Finding a wanted volume per atom among crystals of space group R-3 that contain oxygen

Which of 10 crystals of space group R-3 that contain oxygen has a volume per atom of 14.904 Å³, within 0.200 Å³? You calculate the volume per atom for one candidate at a time with PBEsol in VASP. The table gives the mean atomic mass, already known, for every candidate.

```
candidate  mean atomic mass (u)
CuBiC2O6                   39.3
BaBiO3                     78.9
Ti3SiO8                    25.0
La2TiInO6                  53.7
Ba2SrSeO6                  53.7
TiNiO3                     30.9
Sc2AlRuO6                  31.4
Mn3WO6                     44.5
La4Zr3O12                  53.8
LaTaSn2O6                  65.3
```

Among crystals of space group R-3 that contain oxygen, those with a higher mean atomic mass mostly have a larger volume per atom in earlier results, and this guides our choice. La4Zr3O12 comes first, with a volume per atom of 13.511 Å³. To raise the value, you take LaTaSn2O6, with a higher mean atomic mass (65.3 u), and obtain 14.995 Å³. The value is close enough to 14.904 Å³, so this crystal is the answer.